Target: a band gap of 2.060 eV (tolerance 0.100 eV) among 11 crystals that contain gallium. I run G0W0@PBE in VASP 6.6.1 on one candidate after another. Structure relaxation was done earlier, with PBEsol. The mean atomic mass of each candidate, known before the search:

| candidate | structure | mean atomic mass (u) |
|---|---|---|
| Ga2In2As3P | Pm | 78 |
| GaAlP2 | Pmc2_1 | 40 |
| Al2GaInN4 | I-4 | 37 |
| Al2GaInAs3P | Amm2 | 62 |
| AlGa3Sb4 | Cm | 90 |
| Al3Ga2InN6 | P3m1 | 35 |
| Al4GaInP6 | P3m1 | 40 |
| Li2GaRhO4 | P-3m1 | 31 |
| AlGa2Sb3 | I-4m2 | 89 |
| Al5GaN6 | P3m1 | 24 |
| AlGa2P3 | P3m1 | 43 |

In earlier results for crystals that contain gallium, mean atomic masses and band gaps mostly move in opposite directions, a higher mean atomic mass with a smaller band gap. That guides which candidate I try.

1. First candidate: Ga2In2As3P. Its band gap comes out as 0.753 eV.
2. Too low, so next a crystal with a lower mean atomic mass: Al2GaInAs3P, at 62 u. It gives 1.258 eV.
3. Linear estimate: a mean atomic mass of about 37 u. Among the remaining crystals Al2GaInN4 comes closest at 37 u. It gives 3.278 eV.
4. The result is too high. Next is AlGa2P3, with a mean atomic mass of 43 u, which is higher. It gives 2.114 eV.

This is the crystal I was looking for, and the search ends after four runs.